## Tuning the lattice parameter a of GeSn2C (P-4m2) by pressure

For GeSn2C (P-4m2), we seek the pressure giving a lattice parameter a of 3.86 Å, with a tolerance of 0.01 Å, from PBE calculations carried out in GPAW. Calculations are available only at 0, 2, 4 and 6 GPa.

Starting at 2 GPa, we obtain 3.92 Å. It is known that pressure usually shortens the lattice parameters. As the result was too high, the search moved to 6 GPa and obtained 3.86 Å. With this, the search for 3.86 Å is complete after two runs.